Which of these 12 sheets that contain tellurium has an ionisation energy of 5.662 eV, within 0.030 eV? I answered this with LDA calculations in GPAW 26.7.0, one candidate after another. The crystal structures were relaxed beforehand with r2SCAN, not with the method used here. Earlier calculations give the following band gap for the candidates:

\begin{tabular}{lr}
\hline
candidate & band gap (eV) \\
\hline
W2Te3S & 1.06 \\
GaTe & 1.44 \\
Mo2TeS3 & 1.38 \\
Ga3TeSe2 & 1.53 \\
BiSbTe2S & 0.68 \\
Pt3Te2Se2S2 & 0.71 \\
ScTeCl & 1.95 \\
VReTe4 & 0.60 \\
Mo2TeSe2S & 1.34 \\
MoTeSe & 1.11 \\
BiAs5Te7Se2 & 0.43 \\
Bi2Sb2Te4SeS & 0.60 \\
\hline
\end{tabular}

In earlier results for sheets that contain tellurium, the band gap and the ionisation energy mostly rise together, with a larger band gap usually meaning a higher ionisation energy. This guides my choice.

1. I start with Mo2TeSe2S, which gives 5.484 eV.
2. The value falls short, so the next candidate is Ga3TeSe2, with the larger band gap of 1.53 eV. I get 5.676 eV.

That matches the target of 5.662 eV, so the search ends here after two runs.